### Which of the antimony-doped crystals has the wanted substitution energy

We want a crystal with a substitution energy of 7.4 eV, to within 0.1 eV, from a list of 10 antimony-doped crystals. The calculations, with PET-OMAD-S in UPET, go one candidate at a time. Earlier calculations already provide the change in volume per atom of each candidate, as listed below.

```
candidate  crystal structure                                                                defect  change in volume (%)
Si7Ge3Sn2               P3m1                                            Sb-doped, cell of 36 atoms                  0.03
Si5Sn3                    P1                                            Sb-doped, cell of 32 atoms                  2.15
Si3Ge3Sn2                 Cm                                            Sb-doped, cell of 32 atoms                  1.75
Ge6SnC                  P3m1                                            Sb-doped, cell of 32 atoms                  0.55
Si4GeC3                 Cmm2     Sb-doped, −3% biaxial strain in the (110) plane, cell of 32 atoms                  1.05
CsBi2            cubic Laves                                            Sb-doped, cell of 24 atoms                 -0.71
Au5Sn                    R32                                            Sb-doped, cell of 24 atoms                  0.42
Ge4SnC                  P3m1                                            Sb-doped, cell of 24 atoms                  0.81
Si3GeSnC3               P3m1                                            Sb-doped, cell of 32 atoms                  2.88
Mg2ZnO3                P-3m1  Sb-doped, +1.2% biaxial strain in the (0001) plane, cell of 24 atoms                  4.17
```

For antimony-doped crystals, earlier results suggest a useful rule: where the change in volume per atom is larger, the substitution energy is mostly higher too. This helps decide which candidate to try. For Sb-doped Ge6SnC, tried first, the substitution energy is 1.0 eV. The result is below the target. Turning to a crystal with a larger change in volume per atom, we pick Sb-doped Mg2ZnO3 (4.17 %) and get 7.4 eV. This result is within the tolerance, and so this crystal is the answer to the search.